For ErNbO4 (I-4m2), the aim is a strain normal to the plane of -1.81 %, within 0.20 %. The biaxial strain in the (001) plane is varied, and each setting is calculated with PBEsol in the unnamed code. The accessible settings are limited to -2, -1, +1 and +2 %.

The first setting tried is +2 %. It gives -2.37 %. Because a crystal that is stretched in a plane usually gets thinner across it, the search can respond to a value that is too low in a definite way. It continues with -1 %. That run gives 1.34 %. With the target between the values at -1 % and +2 %, the search moves to +1 %. This run gives -1.23 %. The settings +1 % and +2 % are neighbours, and their results enclose the target of -1.81 %. Both fall outside the tolerance. Of the two, +2 % is closer, with -2.37 %. The target would be reached at about +1.5 % on a straight line between them.